At which biaxial strain in the (001) plane does the band gap of Ga2AsP (P-4m2) come to 2.32 eV, to within 0.03 eV? We answer this question with PBE0@PBE calculations in GPAW. The structures on which these results rest had been relaxed with PBEsol beforehand. Calculations are available only at the following settings: -4.5, -3, -1.5 and 0 %.

The first run, at -3 %, gives 2.17 eV. The value falls short of the target, but one run does not tell us which way to proceed. We therefore try 0 %, which gives 2.50 eV. Drawing a straight line through the two most recent points, we expect the target at roughly -1.6 %. The closest setting we can use is -1.5 %. It gives 2.34 eV. This agrees with the target within the tolerance, and the search concludes.